**Screening crystals of space group Pmm2 that contain nitrogen by their formation energy**

Our goal is a formation energy of -0.449 eV/atom, within 0.050 eV/atom, and the candidates are 8 crystals of space group Pmm2 that contain nitrogen. Each is calculated separately with rSCAN using VASP 6.6.1. Earlier calculations give the mean nearest-neighbour distance of each candidate, and these values are listed in the table below.

```
candidate,mean nearest-neighbour distance (Å)
TiMoN2,2.143
TiWN2,2.146
AlGaBiN,2.162
TiNbN2,2.175
YSc2InN4,2.275
AlGaPN,2.064
AlBPN,1.784
AlAsPN,2.081
```

For crystals of space group Pmm2 that contain nitrogen, earlier results suggest that the mean nearest-neighbour distance and the formation energy tend to move in opposite directions: a larger mean nearest-neighbour distance mostly comes with a lower formation energy. This guides the choice of candidates.

We start with YSc2InN4, for which the calculation gives -1.554 eV/atom. That result is too low, so a crystal with a smaller mean nearest-neighbour distance comes next: AlGaPN, whose mean nearest-neighbour distance is 2.064 Å. It gives -0.638 eV/atom. Because the last value is too low, the next candidate should have a smaller mean nearest-neighbour distance. AlBPN, at 1.784 Å, is chosen and yields -0.433 eV/atom. This crystal is therefore the one the search was looking for.